Candidate search for a specified effective hole mass among crystals of space group P2/m

Among 10 crystals of space group P2/m, a crystal with an effective hole mass of 0.161 mₑ, within 0.040 mₑ, was sought. Candidates were calculated one after another using rev-vdW-DF2 in VASP.

Earlier calculations had already given minimum direct gap for every candidate. These values are listed below.

```
candidate  minimum direct gap (eV)
PtSnS4                         1.2
SnPbCl4                        2.5
GeSn3S8                        0.9
HfPtS4                         0.9
ZrPtS4                         0.8
LaScO3                         3.1
BiSbTeSe2                      0.3
ScSbTeSe2                      0.9
GeBiSbTe4                      0.4
TiPtS4                         0.5
```

The choice was guided by earlier results for crystals of space group P2/m: in most of them, a larger minimum direct gap came with a larger effective hole mass. Starting with GeSn3S8, the result was 0.892 mₑ. Since the last result exceeded the target, BiSbTeSe2 was tried next, as its minimum direct gap of 0.3 eV was smaller. It gave 0.152 mₑ. The tolerance was met with this crystal, and the search ended.